**On the biaxial strain in the (110) plane required for a chosen mean nearest-neighbour distance in W3MoSi7Ge (I4mm)**

For W3MoSi7Ge (I4mm), we seek the biaxial strain in the (110) plane that yields a mean nearest-neighbour distance of 2.6438 Å to within 0.0030 Å, by means of SevenNet-0 calculations in SevenNet. The settings considered here are limited to -3, -1.5, 0, +1.5 and +3 %.

An initial run at 0 % yields 2.6184 Å. The result to date is too low. It is established that stretching a crystal usually moves its atoms apart, so the search continues with +1.5 %, for which a value of 2.6348 Å is obtained. A linear estimate based on the last two runs places the target near +2.3 %. The closest setting available is +3 %, which yields 2.6419 Å. The result agrees with 2.6438 Å to within the tolerance, so the search ends here, after three runs in total.

A chronological summary of all runs discussed above is provided in the table that follows.

```
strain (%)	mean nearest-neighbour distance (Å)
0	2.6184
1.5	2.6348
3	2.6419
```